The energy above the undeformed crystal of AlN (wurtzite) was to be brought to 58 meV/atom, within 3 meV/atom, by choice of the isotropic strain. The runs used PBEsol in the unnamed code. No runs were possible between or beyond the listed settings, which were -3, -2.4, -1.8, -1.2 and -0.6 %.

The first run, at -1.2 %, gave 9 meV/atom. The result up to this point was too low, and the energy rises as the crystal is deformed further. The search therefore went on with -1.8 %, which gave 20 meV/atom.

This moved toward the target without reaching it, so the search went further, to -3 %, which gave 58 meV/atom. With this the target was reached within the tolerance. The search took three runs in total.